Calculations with RPBE in SIESTA 5.4.2, one candidate at a time, should find which of 14 crystals that contain zinc has a band gap of 0.747 eV within 0.100 eV. The following table collects the formation energy of the candidates, as earlier calculations give it.

<table>
<tr><th>candidate</th><th>formation energy (eV/atom)</th></tr>
<tr><td>Mg3ZnO4 (P4/mmm)</td><td>-2.39</td></tr>
<tr><td>MgZnCdO3 (Cm)</td><td>-1.63</td></tr>
<tr><td>ZnCdO2 (P3m1)</td><td>-1.26</td></tr>
<tr><td>Mg3ZnCd2O6 (Cm)</td><td>-1.81</td></tr>
<tr><td>Sc4ZnCdO8 (F-43m)</td><td>-2.82</td></tr>
<tr><td>MgZn3Cd2O6 (Cm)</td><td>-1.45</td></tr>
<tr><td>VZn4AlO8 (P2/m)</td><td>-1.77</td></tr>
<tr><td>ZnHgTeSe (R3m)</td><td>-0.43</td></tr>
<tr><td>Mg3ZnO4 (Pm-3m)</td><td>-2.40</td></tr>
<tr><td>MgZn4GaOs2 (R-3m)</td><td>0.20</td></tr>
<tr><td>Li2ZnGe2O6 (P2)</td><td>-1.65</td></tr>
<tr><td>Mg3ZnO4 (Cmmm)</td><td>-2.40</td></tr>
<tr><td>Zn5Cd2Ni5 (P-3m1)</td><td>0.00</td></tr>
<tr><td>Zn4GaHgOs2 (R-3m)</td><td>0.31</td></tr>
</table>

To choose among the candidates, the search uses what earlier results show for crystals that contain zinc, namely that a higher formation energy mostly comes with a smaller band gap.

We begin with Mg3ZnCd2O6 and obtain 1.294 eV.

A higher formation energy should bring the value down, so we try ZnCdO2 (-1.26 eV/atom) and find 0.246 eV.

A linear estimate gives a formation energy of about -1.52 eV/atom. MgZn3Cd2O6 comes nearest among the remaining candidates, with -1.45 eV/atom, and its result is 0.785 eV.

The crystal thus fulfils the condition, and the search ends after three runs.